**Which of the crystals that contain sulfur reaches a given longitudinal speed of sound**

The question here is which of 11 crystals that contain sulfur reaches a longitudinal speed of sound of 7.17 km/s, within 0.10 km/s. Candidates are calculated one after the other with PBEsol, using SIESTA.

The search uses the mean atomic mass of each candidate, already known and given in this table.

```
candidate   structure  mean atomic mass (u)
CsCrS2           R-3m                  62.3
ScS         rock salt                  38.5
ZnCdSeS          P3m1                  72.2
ZnHgS2           P3m1                  82.5
PdS          P4_2/mmc                  69.2
ZrS         rock salt                  61.6
Ge2SeS           R-3m                  64.1
MgCd3Se2S2       Cmm2                  72.9
ZnHg2S3          P3m1                  93.8
Zn2SeS          P-4m2                  60.4
InCuTeS           R3m                  84.5
```

Within crystals that contain sulfur, previous results show an opposite trend between the two properties: as the mean atomic mass increases, the longitudinal speed of sound mostly decreases. The next candidate is chosen with this in mind.

For the first candidate, Zn2SeS, the calculation gives 4.87 km/s. To bring the result up, the search picks a crystal with a lower mean atomic mass: ScS (38.5 u). It gives 7.16 km/s. With 7.16 km/s, ScS reaches the target of 7.17 km/s after two runs.